Which of the crystals that contain tungsten has the Fermi velocity I want?

I had 9 crystals that contain tungsten and wanted one with a Fermi velocity of 5.922 ×10⁵ m/s, give or take 0.100 ×10⁵ m/s. Using RPBE in Quantum ESPRESSO, I calculated the Fermi velocity for one candidate after another. The table gives the mean atomic mass of each candidate, which I knew beforehand:

\begin{tabular}{lr}
\hline
candidate & mean atomic mass (u) \\
\hline
TaWN (P3m1) & 126.27 \\
TaWMo2 (P2/m) & 139.17 \\
TaW (Cmmm) & 182.39 \\
WGe (WC type) & 128.24 \\
WSi (WC type) & 105.96 \\
WC (wurtzite) & 97.93 \\
VWN2 (P-6m2) & 65.70 \\
WN (WC type) & 98.92 \\
WMoN2 (P-6m2) & 76.95 \\
\hline
\end{tabular}

In earlier results for crystals that contain tungsten, a higher mean atomic mass is mostly paired with a higher Fermi velocity. I used that pattern to decide which candidate to try.

First up is WSi, with a Fermi velocity of 4.831 ×10⁵ m/s.

Falling short of the target, I turned to a crystal with a higher mean atomic mass, TaWMo2 at 139.17 u. It gives 7.239 ×10⁵ m/s.

A linear estimate points to a mean atomic mass of roughly 121.01 u. Among the remaining crystals, TaWN is closest at 126.27 u, and its result is 5.934 ×10⁵ m/s.

So this is the crystal the search was meant to find.